### Search for a specified surface energy in films with (111) faces

This section identifies which of 9 films with (111) faces reaches a surface energy of 3.20 J/m² to within 0.06 J/m². Each candidate is calculated in turn with PBEsol in VASP 6.6.1. Values of mean nearest-neighbour distance for all candidates, known from earlier calculations, are collected in the table below.

```
candidate     crystal structure    film  mean nearest-neighbour distance (Å)
Fe(111)                     bcc   7.2 Å                               2.3364
Cs2ZrI6(111)              Fm-3m  13.3 Å                               3.0950
Ru3Sb(111)           Cu3Au type   9.0 Å                               2.6482
LiAu3(111)           Cu3Au type   6.9 Å                               2.7927
Ni3Pt(111)           Cu3Au type   6.2 Å                               2.5021
ScIn3(111)           Cu3Au type   5.1 Å                               2.9981
InPt3(111)           Cu3Au type   4.6 Å                               2.7389
Al3Ag(111)           Cu3Au type   4.7 Å                               2.8456
Mg2Sn(111)         antifluorite   3.9 Å                               2.8596
```

Earlier results for films with (111) faces show that those with a larger mean nearest-neighbour distance mostly have a lower surface energy. This guides the choice of candidates.

Mg2Sn(111) is calculated first and gives a surface energy of 0.57 J/m². Since the result falls short of the target, the next candidate has a smaller mean nearest-neighbour distance. This is Fe(111) (2.3364 Å), which gives 3.18 J/m². This matches the target of 3.20 J/m², so the search ends with this crystal.